To find an effective electron mass of 0.08 mₑ, within 0.02 mₑ, among 14 crystals of four elements, we evaluate the candidates one at a time with LDA in GPAW. The crystal structures rest on a relaxation with HSE06, carried out before the present calculations. The table below collects the minimum direct gap of every candidate, taken from earlier calculations.

| candidate | structure | minimum direct gap (eV) |
|---|---|---|
| Li8SiSnO8 | Amm2 | 3.387 |
| Li8GeSnO8 | Amm2 | 3.280 |
| SrAgBiSe3 | P2_1/m | 0.694 |
| Au2SiPbS4 | I222 | 1.540 |
| SrAu2SiS4 | I222 | 1.972 |
| Li8TiSnO8 | Amm2 | 3.469 |
| Li8ZrSnO8 | Amm2 | 3.284 |
| AlGa2As2P | Imm2 | 1.150 |
| RbGaSbH | P3m1 | 0.517 |
| Li2InBS4 | I-4 | 2.900 |
| BaSrPb2O6 | Imm2 | 0.382 |
| Mg5HgSe2S4 | P3m1 | 1.163 |
| Li8SnPbO8 | Amm2 | 1.966 |
| ZnAlSbTe | R3m | 0.983 |

Earlier results for crystals of four elements show that those with a larger minimum direct gap mostly have a larger effective electron mass, and this guides the choice of the next candidate. For the first candidate, SrAu2SiS4, the calculation gives 0.32 mₑ. The value lies above the target, and ZnAlSbTe, with a smaller minimum direct gap of 0.983 eV, comes next. The calculation yields 0.09 mₑ. The search therefore ends with this crystal, after two runs.